### Setting the volume per atom of Si2GeN4 (P2_1/m) by variation of share of Si replaced by Sn

Using PBEsol in VASP, runs on Si2GeN4 (P2_1/m) are made at several values of share of Si replaced by Sn until the volume per atom comes to 11.960 Å³, within 0.200 Å³. Calculations could be carried out only at the following settings: 0, 25, 50, 75 and 100 %.

The initial run at 50 % returned 12.993 Å³. The value exceeds the target, and one run alone does not indicate the direction. A second run at 75 % gave 13.862 Å³.

According to a linear estimate based on the last two runs, the target lies at about 20 %. The nearest possible setting is 25 %, and it gave 11.929 Å³. The target is thus met within the tolerance, and the search concludes.